Which biaxial strain in the (110) plane brings the in-plane stress of Na (bcc) to 0.11 GPa, within 0.01 GPa, was established by successive vdW-DF2 calculations with SIESTA 5.4.2. Calculations are available only at -1, -0.5, +0.5 and +1 %, so the search is confined to these settings.

The search begins at -1 %, where the value is -0.12 GPa. It is known that more stretching needs more tensile stress. As the result so far was too low, the search continued with -0.5 %, yielding -0.04 GPa. Drawing a straight line through the last two points suggests a setting of about +0.44 %. The calculation at +0.5 %, the nearest possible value, gives 0.06 GPa. A linear estimate based on the two most recent runs places the target near +1.00 %, so the next calculation is made at +1 %, the closest available setting. It yields 0.11 GPa. This is close enough to the target of 0.11 GPa, and the search ended after four runs.